# Finding the biaxial strain in the (001) plane that gives FePd3 (Cu3Au type) a chosen in-plane stress

We want the biaxial strain in the (001) plane at which FePd3 (Cu3Au type) has an in-plane stress of 3.55 GPa, give or take 0.50 GPa, and find it with PBE in VASP 6.6.1. Any answer must be taken from the settings that can actually be run, which are -2.4, -1.2, +1.2 and +2.4 %.

The first run, at −1.2 %, gives −2.44 GPa.

So far the result is too low, and we know that more stretching needs more tensile stress. That points to +2.4 % as the next setting. It gives 3.76 GPa.

That is close enough to the target of 3.55 GPa, and the search stops after two runs.

By interpolation between the runs, exactly 3.55 GPa would fall at about +2.28 %.